We determine the pressure at which CoGe (P2_13) has a change in volume per atom of −3.523 %. The tolerance is 0.100 %. Calculations use LDA as implemented in VASP. Calculations are available only at 2, 4, 6 and 8 GPa.

We start at 2 GPa. This gives −0.988 %. At the edge of the available range, the first setting gives a value above the target. The search is thus restricted to one side. Setting 4 GPa is tried next and yields −1.910 %. The last two runs define a straight line. This line meets the target at about 7.5 GPa. We use 8 GPa, the nearest available setting, and obtain −3.591 %. The search is complete after three runs, as this result lies within the tolerance.